The task is to find the pressure at which NaZnCO3F (P-6m2) has a lattice parameter c of 3.785 Å, within 0.006 Å. Calculations with MACE-MPA-0+D3(BJ) in MACE 0.3.16 provide the answer. Only the settings 0, 2, 4 and 6 GPa are available for runs.

You start at 0 GPa and obtain 3.865 Å. So far the result is too high. We know that pressure usually shortens the lattice parameters. This tells us which side to search, and the next run uses 2 GPa, which gives 3.833 Å. The result approaches the target without reaching it, so 4 GPa comes next and gives 3.803 Å. A straight line through the two latest points meets the target at roughly 5.2 GPa. At 6 GPa, the nearest setting, the result is 3.775 Å. None of the available settings works. The results for 4 GPa and 6 GPa enclose the target of 3.785 Å, and both lie outside the tolerance. Of the two, 6 GPa comes closest with 3.775 Å. A linear estimate places the target at about 5.3 GPa.